We look for the pressure that brings the density of GaAlP2 (P3m1) to 3.30 g/cm³, allowing a deviation of 0.01 g/cm³. The runs are PBEsol calculations carried out in ABINIT. Calculations are available only at 0, 2, 4 and 8 GPa, so the answer has to be chosen from among these settings.

The first run, at 0 GPa, gives 3.23 g/cm³. The result up to now is too low. It is known that pressure raises the density, so the setting should be changed in that sense, and we therefore try 2 GPa, obtaining 3.31 g/cm³.

With 3.31 g/cm³ at 2 GPa, the target of 3.30 g/cm³ is met, and the search ends after two runs. By interpolation between the runs, the exact target of 3.30 g/cm³ corresponds to about 1.75 GPa.